Search over the biaxial strain in the (100) plane for a target mean nearest-neighbour distance of NbCrMo2N4 (P2/m)

I wanted to know at which biaxial strain in the (100) plane the mean nearest-neighbour distance of NbCrMo2N4 (P2/m) would come to 2.113 Å, within 0.002 Å. This was worked out with MACE-MPA-0 calculations in MACE. The only settings at which runs could be carried out were -1.5, 0, +1.5 and +3 %.

The first run, at +3 %, gave 2.161 Å. At this point the value was too high. From physics, stretching a crystal usually moves its atoms apart. Following this, +1.5 % was run next and gave 2.146 Å. A linear estimate based on the last two runs gave about -1.8 %. The run at the nearest available setting, -1.5 %, gave 2.114 Å. The result was within the tolerance, and the search ended here after three runs.